I want the strain along [111] under uniaxial stress at which the c-axis lattice thermal conductivity at 300 K of SiC (zinc blende) reaches 505.55 W/(m K), within 9.00 W/(m K). I calculate it with PBEsol in GPAW. I can only run the calculation at -3, -1.5, +1.5 and +3 %.

Starting point -3 %. Result: 541.23 W/(m K). I started at one end of the available settings and the value was too high. Every remaining setting lies on one side. With -1.5 % the value is 501.77 W/(m K). This result is within the tolerance, so no further runs are needed.